### The strain along [001] under uniaxial stress at which W2MoSi3Ge3 (Cm) reaches a given volume per atom

At which strain along [001] under uniaxial stress does the volume per atom of W2MoSi3Ge3 (Cm) reach 14.21 Å³, within 0.01 Å³? Calculations with PBEsol in GPAW 26.7.0 answer this. Runs are possible only at -1.5, -0.75, 0, +0.75 and +1.5 %.

The first run is at 0 %. It gives 14.14 Å³. The current value is too low. Physics tells us that stretching a crystal usually gives it more volume. This points to +1.5 %, which gives 14.28 Å³. Draw a straight line through the last two results. It meets the target near +0.75 %. So the next run is at +0.75 %, which gives 14.21 Å³. The result is close enough to 14.21 Å³. The search ends after three runs.